Target: a minimum direct gap of 2.1 eV, within 0.1 eV, among 8 crystals of space group I4mm that contain oxygen. Each candidate is calculated in turn with PBE+D3(BJ) in GPAW 26.7.0. The mean atomic mass of every candidate is already known and is listed below.

| candidate | mean atomic mass (u) |
|---|---|
| MgZnSn2O4 | 48.9 |
| MgSnO2 | 43.8 |
| YBiTeO2 | 91.5 |
| CaZnSn2O4 | 50.9 |
| CdSnO2 | 65.8 |
| ZnCdSn2O4 | 59.9 |
| ZnSnO2 | 54.0 |
| MgSn3O4 | 55.6 |

Earlier results for crystals of space group I4mm that contain oxygen show that those with a higher mean atomic mass mostly have a smaller minimum direct gap. This guides the choice of candidates.

CaZnSn2O4 was calculated first and gives 1.8 eV.

That is too low, so a crystal with a lower mean atomic mass is next: MgSnO2, with a mean atomic mass of 43.8 u. It gives 2.1 eV.

Since this crystal fits, the search stops after two runs.